For MgZnF4 (Cmmm), the biaxial strain in the (001) plane giving a minimum direct gap of 5.219 eV, to within 0.010 eV, was sought through a series of calculations with revPBE in SIESTA 5.4.2. Only the settings -2, -1, 0, +1 and +2 % were open to calculation.

At +1 %, the starting point, the result was 5.129 eV. Because the value was too low and the direction of change was not yet known, -1 % was tried next, with a result of 5.242 eV. The runs at -1 % and +1 % enclosed the target. A run at 0 %, lying between them, gave 5.189 eV. -1 % and 0 % were neighbouring settings, and the target of 5.219 eV lay between their results, but neither result was within the tolerance. The closer one came from -1 %, with 5.242 eV. A straight line between the two results reached 5.219 eV at about -0.6 %.